Target: a mean nearest-neighbour distance of 1.9469 Å for MgGeO3 (R32), within 0.0010 Å, reached by adjusting the pressure. Each run is a PBE calculation in Quantum ESPRESSO. Runs can be performed at the following settings only: 0, 2, 4 and 8 GPa.

First, 8 GPa is tried, giving 1.9294 Å. The value so far is too low. Since pressure usually brings the atoms closer together, 4 GPa was run next. It gave 1.9408 Å. The last two runs, joined by a straight line, point to about 1.9 GPa. At 2 GPa, the nearest available, 1.9470 Å is obtained. The target is reached within the tolerance, and the search is stopped.